We want to find the biaxial strain in its plane at which Hf2TiS6 (single layer) has a mean nearest-neighbour distance of 2.4828 Å, to within 0.0010 Å, using PET-OMat-S in UPET. The calculations can only be carried out at -1.5, -0.75, 0, +0.75 and +1.5 %, so the answer has to come from among these settings.

At 0 %, the first calculation yields 2.4889 Å. Our current value is too high. Physics points the way here: stretching a crystal usually moves its atoms apart. Following that, we moved to -0.75 % and obtained 2.4835 Å. That is close enough to the target of 2.4828 Å, and no further runs are needed.